Using LAMMPS with BKS, we vary the biaxial strain in the (0001) plane for SiO2 (P6_222) until its density comes to 2.433 g/cm³, within 0.005 g/cm³. Only the settings -3, -1.5, 0, +1.5 and +3 % can be computed, and the search is restricted to them.

A first run at 0 % yields 2.408 g/cm³. So far the result is too low. It is known that stretching a crystal usually lowers its density. This points to -3 % as the next setting, which yields 2.466 g/cm³.

A straight line through the last two runs reaches the target at about -1.3 %. The nearest available setting is -1.5 %, which gives 2.435 g/cm³. This is within the tolerance, so the search stops here.